Biaxial strain in the (001) plane required for a target elastic constant C13 in Al2AsP (P-4m2)

For Al2AsP (P-4m2), the biaxial strain in the (001) plane is sought at which the elastic constant C13 equals 56.9 GPa to within 0.4 GPa. The runs are done with PBEsol in Quantum ESPRESSO. Runs are available only at 0, +1.5, +3 and +4.5 %.

Starting at 0 % gives a value of 60.0 GPa. The starting setting lay at the limit of the range, and its value exceeded the target. All remaining candidates lay on one side of it. +3 % was tried next and gave 54.0 GPa. By a straight line through the two latest values, the target lies at about +1.6 %. At +1.5 %, the nearest setting, the result is 56.9 GPa. This lies within the tolerance of the target, so the search ends.